For Bi7Sb (R3m), the volume per atom depends on the strain along [0001] under uniaxial stress. The aim is a volume per atom of 36.618 Å³, within 0.020 Å³. We calculate it with MACE-MPA-0 in MACE 0.3.16. Only the settings -2, -1, 0, +1 and +2 % can be computed. Values between them are not available.

The first run, at 0 %, gives 36.507 Å³. So far the result is too low. It is known that stretching a crystal usually gives it more volume. The search therefore moves to +1 %. The value there is 36.622 Å³.

This lies within the tolerance of the target, so the search ends. An interpolation between the runs places the exact value of 36.618 Å³ at about +0.97 %.